### Which strain along [100] under uniaxial stress gives Sc2HfO5 (Cmc2_1) the band gap I want

The question here is which strain along [100] under uniaxial stress gives Sc2HfO5 (Cmc2_1) a band gap of 4.67 eV, within 0.01 eV. I calculated it with WC in SIESTA 5.4.2. Runs are possible at -3.6, -2.4, -1.2 and 0 % and at no other settings.

At 0 % the result is 4.61 eV.

Since the starting setting was already an extreme one and the result was too low, I could only move in one direction. The next run, with -1.2 %, gives 4.67 eV.

That is close enough to 4.67 eV, so I ended the search here.